How pressure controls the static permittivity of Sc2InN3 (Immm)

Calculations in VASP with PBE are used here. They should find the pressure at which Sc2InN3 (Immm) reaches a static permittivity of 49, within 1. We may pick from 0, 2, 4 and 6 GPa. No other setting can be run.

The search begins at 4 GPa, with a result of 44.

Below target. To learn which way to move, a second run is made at 0 GPa. It gives 49.

This is within the tolerance. The search ends.